The question is at which share of Sc replaced by Al the lattice parameter b of Sc5InN6 (C2/m) reaches 3.02 Å, within 0.01 Å. It is answered by calculations with PBE in VASP. At settings other than 0, 20, 60, 80 and 100 %, no runs could be done.

At 60 %, the first calculation yields 3.08 Å. The value lies above the target. To establish the direction of change, a further run is made at 80 %, which yields 3.02 Å. With this value the tolerance is met, and the search is complete.